The in-plane stress of TaSiC2 (P3m1) was calculated with VASP at the PBEsol level for several values of the biaxial strain in the (0001) plane, until a value of 6.534 GPa was reached within 0.700 GPa. Only the settings -1.6, -0.8, +0.8 and +1.6 % could be sampled in the calculations.

The search was started at -1.6 %, where -7.048 GPa was found. The value obtained so far was too low. Since more stretching needs more tensile stress, the search moved to +0.8 %, which gave 3.193 GPa. From a straight line through the two most recent points, the target is expected at about +1.58 %. The run at +1.6 %, the nearest available setting, yielded 6.157 GPa. The target of 6.534 GPa is thus met within the tolerance, and the search was concluded after three runs.

For reference, the runs discussed above are tabulated below in the order in which they were made.

```
strain (%)  in-plane stress (GPa)
-1.6                       -7.048
0.8                         3.193
1.6                         6.157
```